The aim here is to find the strain along [100] under uniaxial stress at which Sr2TiSnO6 (I4/m) attains a uniaxial stress of 1.941 GPa, to within 0.400 GPa. The answer comes from calculations with PBEsol, run in the unnamed plane-wave code. Calculations are available only at the following settings: -1.6, -0.8, +0.8 and +1.6 %.

The search begins at -0.8 %, where the result is -1.821 GPa. It is well established that more stretching needs more tensile stress. As the current result was too low, the setting +1.6 % was the sensible next choice, and it returned 3.536 GPa.

The two latest results, joined by a straight line, suggest about +0.89 %. At +0.8 %, the closest available value, the calculation gives 1.787 GPa. The value is acceptably close to 1.941 GPa, and no further runs are required.

For reference, all of the runs discussed so far are collected in the following table, in the sequence in which they were made.

```
strain (%)  uniaxial stress (GPa)
-0.8                       -1.821
1.6                         3.536
0.8                         1.787
```